### Search among crystals that contain oxygen for a target Debye temperature

This section searches 13 crystals that contain oxygen for a Debye temperature of 526.3 K, within 10.0 K. Each candidate is calculated in turn with MACE-MPA-0 in MACE 0.3.16. Earlier calculations give the volume per atom for every candidate. They are listed below.

```
candidate,structure,volume per atom (Å³)
SnSiO4,C222_1,17.928
TiO2,Pbca,11.075
La4Al3GaO12,R-3,11.412
TiGe3N4O2,P1,14.712
LiTi2BiO6,P4/mmm,11.784
Zr2HO3,Pn-3m,11.039
Na2BeSiO4,Pc,11.120
Ca2TaBiO6,C2/m,14.369
HfNbO4,P4/mmm,10.775
Ba2SrZr2SnO9,Cmmm,14.920
Sr2Hf3PbO9,P4/mmm,14.252
Mg4ZrSnO8,F-43m,11.764
SrO,P6_3/mmc,21.063
```

Within crystals that contain oxygen, the Debye temperature is mostly lower where the volume per atom is larger. This rule from earlier results directs the search. A first calculation for SrO yields a Debye temperature of 321.0 K. This result is too low. A crystal with a smaller volume per atom is therefore next. This is Ba2SrZr2SnO9, with a volume per atom of 14.920 Å³. It gives 468.4 K. The straight line through the last two results points to a volume per atom of about 12.507 Å³. The next candidate is LiTi2BiO6, at 11.784 Å³. Its value is 525.6 K. At 525.6 K, LiTi2BiO6 is within the tolerance. The search stops here.